## A set band gap sought among crystals of space group P-4

Calculations with PBEsol in Quantum ESPRESSO 7.5 were run on 12 crystals of space group P-4, one at a time, to find one whose band gap reached 5.4 eV within 0.2 eV. The mean nearest-neighbour distance of each candidate was already known from earlier calculations:

```
candidate	mean nearest-neighbour distance (Å)
Si3CO8	1.5245
TaNb2VO10	1.7760
AlGa3In4N8	1.9916
Y2CuAgCl8	2.4341
Si6GeCO16	1.5796
In2CuAgCl8	2.3522
Al2CuAgCl8	2.2001
Sc2CuAgCl8	2.3277
La2Y2Sc3AlO12	2.0549
ZrSnSe2S2	2.4642
La2Y2ScAl3O12	1.9919
ZnGeAsP	2.3750
```

For crystals of space group P-4, earlier results showed mean nearest-neighbour distance and band gap moving in opposite directions: where the mean nearest-neighbour distance was larger, the band gap was mostly smaller. The candidates were chosen accordingly.

Started with Sc2CuAgCl8, which gave 2.2 eV.

The last result was below the target. Next was TaNb2VO10, chosen for its smaller mean nearest-neighbour distance of 1.7760 Å, and it gave 2.2 eV.

To bring the value up toward the target, a smaller mean nearest-neighbour distance was tried: Si3CO8, at 1.5245 Å, which gave 6.2 eV.

The last two results, joined by a straight line, placed the target near a mean nearest-neighbour distance of 1.5748 Å. The nearest candidate left, Si6GeCO16 at 1.5796 Å, was run next and gave 5.3 eV.

That matched the target of 5.4 eV within the tolerance, and the search among crystals stopped here.